This section describes a search for the strain along [110] under uniaxial stress that brings the volume per atom of SrTiO3 (cubic perovskite) to 12.20 Å³, with a tolerance of 0.01 Å³. All runs use rigid-ion Morse in LAMMPS 22 Jul 2025. Runs are possible at the following settings only: -1, 0, +1 and +2 %.

At 0 %, a value of 12.07 Å³ is obtained in the first run.

The next setting is +1 %, since the value so far is too low and stretching a crystal usually gives it more volume. The run with +1 % returns 12.13 Å³.

From a linear estimate based on the last two results, the target is expected near +2.2 %. The closest setting that can be used is +2 %, where 12.20 Å³ is obtained.

The target is thereby met within the tolerance, so no further runs are made.